For WMo (Cmmm), the density should reach 14.55 g/cm³, within 0.04 g/cm³. The biaxial strain in the (010) plane needed is found with LDA in GPAW. The choice is limited to 0, +1.5, +3 and +4.5 %, since runs are possible only there.

At +1.5 %, the first run gives 15.05 g/cm³. The value so far is too high. Since stretching a crystal usually lowers its density, the next setting is +3 %, which gives 14.79 g/cm³. The last two runs, joined by a straight line, point to about +4.4 %. At +4.5 %, the nearest available setting, the value is 14.57 g/cm³. This is within the tolerance, so the search ends after three runs.